The aim was to find the biaxial strain in the (001) plane at which the effective hole mass of YIn4N5 (I4/m) reached 0.542 mₑ, within 0.002 mₑ. Each run was a PBEsol calculation in VASP. The calculations could be set up only at the following settings: -1.5, -0.75, 0, +0.75 and +1.5 %.

The first calculation was done at 0 % and gave 0.555 mₑ. Since the result was too high and a single run did not show the direction, +1.5 % was tried next. The value there was 0.543 mₑ. The result matched the target of 0.542 mₑ within the tolerance, and no further runs were made.